The question is which of 8 crystals that contain aluminium has a density of 4.3 g/cm³, within 0.1 g/cm³. The density is calculated with PET-MAD-S 1.6 in UPET 0.3.1, one candidate after the other.

Known mean atomic mass of each candidate:

```
candidate,mean atomic mass (u)
InAlN2 (P4/mmm),42.45
AlGaInN3 (Cm),42.26
AlMo6Ge (Pm-3),84.41
AlAg (P4/mmm),67.43
Al4B2P5N (P1),24.87
Al2Ga4In6As9N3 (P3m1),72.42
CaAlAs (P3m1),47.33
Al8Sb3AsP4 (R3m),48.75
```

The choice follows a trend seen in earlier results for crystals that contain aluminium. When the mean atomic mass is higher, the density is mostly higher too.

The first candidate is AlAg. Its density comes out as 6.8 g/cm³.

This is too high. So a crystal with a lower mean atomic mass is next: InAlN2, with 42.45 u. It gives 6.6 g/cm³.

Above the target, so we move to a lower mean atomic mass. Al4B2P5N has 24.87 u and gives 2.7 g/cm³.

Below the target, so we move to a higher mean atomic mass. AlGaInN3 has 42.26 u and gives 5.7 g/cm³.

The search ends without a match. Based on the results so far and the search rule, the wanted crystal should have a mean atomic mass between 24.87 u and 42.26 u. No untried candidate has a mean atomic mass in that range. The closest result was for AlGaInN3, with 5.7 g/cm³.